Target: an entropy at 298 K of 23.10 J/(K·mol of atoms) within 0.70 J/(K·mol of atoms), among 15 crystals that contain tantalum. Each candidate is calculated in turn with PET-OMAD-S in UPET.

Known mean atomic mass of each candidate:

| candidate | structure | mean atomic mass (u) |
|---|---|---|
| HfTaC2 | R-3m | 95.9 |
| Ta2NbN3 | P-6m2 | 82.8 |
| HfTaN2 | P-3m1 | 96.9 |
| Zr2TaC2N | P-3m1 | 66.9 |
| YScTa2O8 | P2 | 52.0 |
| Ta2VN3 | P-6m2 | 75.8 |
| Ta2Si | I4/mcm | 130.0 |
| TaPd | P4/mmm | 143.7 |
| TiTaRh6 | Fm-3m | 105.8 |
| ZrTaC2 | P4/mmm | 74.0 |
| TaW3 | Cmmm | 183.1 |
| TaP | I4_1md | 106.0 |
| TaRuN | P4/nmm | 98.7 |
| TiTaN2 | P-3m1 | 64.2 |
| Ta4As3P | C2 | 122.4 |

In earlier results for crystals that contain tantalum, mean atomic masses and entropies at 298 K mostly rise together: a higher mean atomic mass usually means a higher entropy at 298 K. This guides the choice. For TiTaRh6, the first candidate, entropy at 298 K is 31.12 J/(K·mol of atoms). The value is above the target, so the next candidate has a lower mean atomic mass. This is TiTaN2 (64.2 u), which gives 18.70 J/(K·mol of atoms). Linear estimate for mean atomic mass: about 78.9 u. Next Ta2VN3, the nearest remaining at 75.8 u: 16.27 J/(K·mol of atoms). Against the rule of thumb, the result for Ta2VN3 moved away from the target. Mean atomic mass alone does not decide it. Search continues. Since the result falls short, the next pick has a higher mean atomic mass: TaRuN at 98.7 u, yielding 25.11 J/(K·mol of atoms). A straight line through the last two results puts the target at a mean atomic mass of about 93.5 u. Nearest among those left is HfTaC2 (95.9 u), giving 20.29 J/(K·mol of atoms). Below the target, so a higher mean atomic mass is tried next. HfTaN2, at 96.9 u, gives 22.64 J/(K·mol of atoms). Close enough to 23.10 J/(K·mol of atoms), so this is the crystal sought.